### Finding the biaxial strain in the (001) plane that gives Ba2TaBiO6 (C2/m) the minimum direct gap I want

The aim is to locate the biaxial strain in the (001) plane for which the minimum direct gap of Ba2TaBiO6 (C2/m) comes to 4.365 eV within 0.010 eV, using PBE0@PBE in GPAW. The crystal structures were relaxed beforehand with PBEsol. We can run the calculation at -1, -0.5, 0, +0.5 and +1 % and at no other setting.

A first calculation at -1 % comes out at 4.185 eV.

The first run used the setting at the very end of the range, and its result was too low, so the search continued with the settings on the only side left, beginning with 0 %. It gave 4.326 eV.

Drawing a straight line through the two most recent points puts the target near +0.28 %, so the next run is at +0.5 %, the closest setting available, and it yields 4.396 eV.

Both 0 % and +0.5 % were run, and the target of 4.365 eV sits between their results, but neither is close enough to count. Of the two, +0.5 % is closer at 4.396 eV. Drawing a straight line between the two results gives an estimate of about +0.28 %.

The table below lists every run from the steps above, in the order they were carried out.

| strain (%) | minimum direct gap (eV) |
|---|---|
| -1 | 4.185 |
| 0 | 4.326 |
| 0.5 | 4.396 |